Which biaxial strain in the (001) plane brings the density of HfWO4 (Cmmm) to 9.478 g/cm³? We accept anything within 0.007 g/cm³. To find out, we run BLYP in VASP 6.6.1. Nothing between the listed points is computed. The available settings are -1.5, -1, -0.5 and 0 %.

The search begins at 0 %, which gives 9.429 g/cm³. The value came out too low. What we know is that stretching a crystal usually lowers its density. So −0.5 % is the sensible next step. It gives 9.475 g/cm³. That result falls inside the tolerance. The search ends here, with two runs in total.